Setting the lattice parameter c of Pt7Si4 (Imm2) by adjusting the pressure

At what pressure does Pt7Si4 (Imm2) get a lattice parameter c of 7.2866 Å, within 0.0040 Å? Calculations with optB88-vdW in SIESTA answer that. Settings other than 0, 2, 4 and 8 GPa could not be run, so only those values are covered.

First try: 8 GPa, which gives 7.2037 Å. Here the physics helps: pressure usually shortens the lattice parameters. With the current value too low, the search moves to 4 GPa, giving 7.2452 Å.

A straight line through the last two runs reaches the target at about 0.0 GPa. The nearest available setting is 0 GPa, which gives 7.2860 Å. That is within tolerance of the target, so the search stops here.